This section determines the biaxial strain in the (0001) plane that brings the band gap of GaInS2 (P-3m1) to 1.32 eV within 0.03 eV. The calculations use PBE+D3(BJ) in VASP. Our calculations admit no settings other than -1.5, -0.75, 0, +0.75 and +1.5 %.

The first run, at +0.75 %, gives 0.87 eV.

The result lies below the target. Since a single run does not show the direction, we try 0 % next and obtain 1.01 eV.

A straight line through the two latest runs meets the target near −1.66 %. The closest setting on offer is −1.5 %. It returns 1.32 eV.

The value falls within the tolerance, which concludes the search.